This section searches 8 crystals that contain zinc for a minimum direct gap of 3.229 eV, within 0.200 eV. Each candidate is calculated in turn with HSE06 in VASP. These calculations start from structures relaxed with r2SCAN. Each candidate appears below with its known mean atomic mass.

| candidate | mean atomic mass (u) |
|---|---|
| Zn4TeSeS2 (Cm) | 66.5 |
| MgZn3O4 (Pmmm) | 35.6 |
| Rb2ZnSeSO6 (R-3m) | 40.3 |
| MgZnAsCl (P3m1) | 50.0 |
| Zn2GaAgSe4 (I-42m) | 78.0 |
| Zn2CdTeSe2 (P3m1) | 88.1 |
| ZnCd2Te3 (P3m1) | 112.2 |
| ZnCN2 (R-3m) | 26.4 |

Within crystals that contain zinc, the minimum direct gap is mostly smaller where the mean atomic mass is higher. This rule from earlier results directs the search.

1. The first run is for ZnCN2. It gives 4.750 eV.
2. Too high a value calls for a higher mean atomic mass. The next candidate is MgZnAsCl, at 50.0 u. The result is 0.392 eV.
3. The last two results define a straight line. It reaches the target at a mean atomic mass of about 34.6 u. MgZn3O4 is nearest among those left, at 35.6 u, and it gives 3.247 eV.

The target of 3.229 eV is reached within the tolerance. This crystal is the answer, found after three runs.